Target: a band gap of 0.995 eV for GaBP2 (P3m1), to within 0.007 eV, by varying the pressure. Calculations were done with HSE06@PBE in GPAW 26.7.0. The crystal structures had been relaxed beforehand with PBEsol. The settings open to us are limited to 0, 1.5, 3 and 6 GPa.

The run at 3 GPa comes out at 0.939 eV. The value lies below the target, so a second point at 0 GPa was calculated to fix the direction. It gives 1.016 eV. A straight line through the last two runs reaches the target at about 0.8 GPa. The nearest available setting is 1.5 GPa, which gives 0.979 eV. The search ends without a match. The results for 0 GPa and 1.5 GPa, which are neighbours, bracket 0.995 eV, yet both fall outside the tolerance. 1.5 GPa comes closest with 0.979 eV. Linear interpolation puts the target at about 0.9 GPa.